### Selecting by effective electron mass from a set of crystals of three elements

The task is to find, among 15 crystals of three elements, one whose effective electron mass is 0.69 mₑ to within 0.05 mₑ. Each candidate is calculated in turn with PBEsol in VASP.

The table below lists the minimum direct gap for each candidate, taken from earlier calculations.

| candidate | minimum direct gap (eV) |
|---|---|
| La5YO9 (Cm) | 3.90 |
| MgSiO3 (R3c) | 5.49 |
| Na3Ag2Cl5 (Immm) | 1.97 |
| ScAgO2 (P6_3/mmc) | 2.72 |
| Cd3Se2S (Imm2) | 0.60 |
| YTaO4 (P2_1) | 3.28 |
| Cd4TeS3 (P-4m2) | 0.48 |
| Hg3Pb2Se5 (I-4m2) | 0.37 |
| Na3AsSe3 (R3c) | 1.89 |
| Si2CO6 (C2) | 6.29 |
| Li4BrN (R-3m) | 1.87 |
| BaPbCl6 (R-3m) | 0.39 |
| AlInSe3 (Cm) | 1.09 |
| KLiO (I4/mmm) | 1.58 |
| KIO4 (I4_1/a) | 2.33 |

Earlier calculations on crystals of three elements show that the effective electron mass mostly increases with the minimum direct gap. This rule, which we apply only to crystals of three elements, guides the choice.

Starting with La5YO9, we find an effective electron mass of 1.35 mₑ.

We are above the target, so we move to AlInSe3, with a smaller minimum direct gap of 1.09 eV. Its result is 0.14 mₑ.

Drawing a straight line through the last two points, we expect the target near a minimum direct gap of 2.37 eV. The closest remaining candidate is KIO4, at 2.33 eV, which yields 0.68 mₑ.

This crystal meets the requirement, and we stop here after three runs.